**Finding the strain along [001] under uniaxial stress that gives Mg2SiSnN4 (I-4) a target volume per atom**

The task is to find the strain along [001] under uniaxial stress that gives Mg2SiSnN4 (I-4) a volume per atom of 11.966 Å³, to within 0.004 Å³. The runs use LDA in CP2K. Calculations are available only at the following settings: -1.6, -0.8, 0, +0.8 and +1.6 %.

The search begins at +1.6 %, with a result of 11.986 Å³. The value so far is too high. Since stretching a crystal usually gives it more volume, the next run moves to +0.8 %, which gives 11.965 Å³. That falls within the tolerance, which ends the search. It took two runs in total. An interpolation between the runs gives about +0.838 % for exactly 11.966 Å³.